Target: a lattice parameter c of 2.89 Å for GeO2 (rutile), within 0.02 Å. Setting varied: share of Ge replaced by Hf. Each run is calculated with PBEsol in VASP. Only the settings 0, 25, 50, 75 and 100 % are supported for runs.

The initial run is made at 50 % and gives 3.07 Å. The value is above the target, and the direction is not yet known. A second run is made at 25 %, giving 2.98 Å. The last step was in the right direction but short of the target. The run at 0 % yields 2.89 Å. The target of 2.89 Å is met within the tolerance after three runs.

For reference, the runs described above appear below in the order of execution.

```json
[
  {"share replaced (%)": 50, "c (Å)": 3.07},
  {"share replaced (%)": 25, "c (Å)": 2.98},
  {"share replaced (%)": 0, "c (Å)": 2.89}
]
```